The task is to find the thickness of a film with (001) faces at which TiO2 (I4_1/amd) has an electron affinity of 4.05 eV, within 0.02 eV. Each trial is a PBEsol+U calculation in SIESTA. Before these calculations were made, each structure was relaxed using PBEsol. The calculations can be carried out only at the following settings: 4.8, 7.2, 9.6 and 11.9 Å.

Starting at 4.8 Å, the result is 3.71 eV. With the first run made at a limit of the range and its value too low, settings on only one side are left for consideration. 9.6 Å is selected next. The result is 4.12 eV.

The target lies between the results at 4.8 Å and 9.6 Å, so the next run is at 7.2 Å, between the two. It gives 4.05 eV. The value is now close enough to 4.05 eV, and no further runs are needed.